Adjusting the density of states at the Fermi level of Fe2CoNi (P4/mmm) by strain along [100] under uniaxial stress

At which strain along [100] under uniaxial stress does Fe2CoNi (P4/mmm) attain a density of states at the Fermi level of 1.225 states/eV per atom, within a tolerance of 0.005 states/eV per atom? Calculations with rev-vdW-DF2 in VASP are used to answer this. The crystal structures used in these calculations had previously been relaxed with PBEsol. Calculations are available only at the following settings: -2.25, -1.5, -0.75 and 0 %.

Starting at 0 %, the value obtained is 1.130 states/eV per atom. At the extreme setting used first, the computed value is too low. The remaining settings lie on a single side, and −1.5 % is taken next. It gives 1.215 states/eV per atom.

The last step went in the right direction but not far enough, so the next run is made further on, at −2.25 %. It gives 1.228 states/eV per atom. As this lies within the tolerance, the search terminates here.

A complete record of the runs described above, in the order of execution, is given below.

| strain (%) | DOS at the Fermi level (states/eV per atom) |
|---|---|
| 0 | 1.130 |
| −1.5 | 1.215 |
| −2.25 | 1.228 |